Looking through crystals that contain iodine for the band gap we are after

The search runs over 15 crystals that contain iodine. The target band gap is 0.97 eV, within 0.20 eV. One candidate at a time gets a PBE calculation in VASP 6.6.1. The table below lists the formation energy for each candidate. These values come from earlier calculations.

```json
[
  {"candidate": "Li4AgI5", "structure": "R-3m", "formation energy (eV/atom)": -1.0881},
  {"candidate": "LaPd3I2N2", "structure": "Cc", "formation energy (eV/atom)": -0.2288},
  {"candidate": "Ba2CuI2Cl4", "structure": "I4/mmm", "formation energy (eV/atom)": -1.6262},
  {"candidate": "Cs2AgSbI6", "structure": "P4/mmm", "formation energy (eV/atom)": -0.9064},
  {"candidate": "Cs3BiSbI9", "structure": "P3m1", "formation energy (eV/atom)": -1.0666},
  {"candidate": "CaMgI2F2", "structure": "R-3m", "formation energy (eV/atom)": -1.9420},
  {"candidate": "MnHgPI", "structure": "P3m1", "formation energy (eV/atom)": -0.0569},
  {"candidate": "VHI", "structure": "P6_3/mmc", "formation energy (eV/atom)": 0.1221},
  {"candidate": "TlGeI3", "structure": "Cmcm", "formation energy (eV/atom)": -0.5692},
  {"candidate": "Cs2ScInI6", "structure": "Fm-3m", "formation energy (eV/atom)": -1.3475},
  {"candidate": "Cs4SnPb3I12", "structure": "Pm", "formation energy (eV/atom)": -1.1454},
  {"candidate": "Cr2PI", "structure": "Amm2", "formation energy (eV/atom)": -0.0041},
  {"candidate": "CuRh2P2I2", "structure": "F-43m", "formation energy (eV/atom)": -0.1660},
  {"candidate": "CsRbK2I2Br2", "structure": "I-4m2", "formation energy (eV/atom)": -1.6971},
  {"candidate": "Cs2Ba2I3Cl3", "structure": "Pmmm", "formation energy (eV/atom)": -2.0078}
]
```

Among crystals that contain iodine, earlier results link the two properties. A higher formation energy mostly comes with a smaller band gap. That guides the next choice.

1. The first candidate is CsRbK2I2Br2. Its band gap comes out at 3.82 eV.
2. Above target. We go to LaPd3I2N2, with its higher formation energy of -0.2288 eV/atom, and get 0.00 eV.
3. Fit a line through the two latest results. It suggests a formation energy of roughly -0.6016 eV/atom. Among the rest, TlGeI3 is closest with -0.5692 eV/atom. That gives 1.69 eV.

Look at the window first. By our rule and the results, the formation energy we want sits between -0.5692 eV/atom and -0.2288 eV/atom. Now look at what is left to try. Nothing untried lands between those two values. The nearest result came from TlGeI3, with 1.69 eV.